PBEsol calculations in GPAW 26.7.0 are used to find the pressure at which the lattice parameter b of Ga4CdNiBi4 (C222) equals 11.5403 Å to within 0.0100 Å. Runs are available at 0, 1.5, 3 and 4.5 GPa and at no other settings.

The first run, at 0 GPa, gives 11.6531 Å. The value obtained so far is too high. Since pressure usually shortens the lattice parameters, the next run uses 1.5 GPa, which gives 11.5467 Å. That is within the tolerance, and the search stops here, after two runs in total.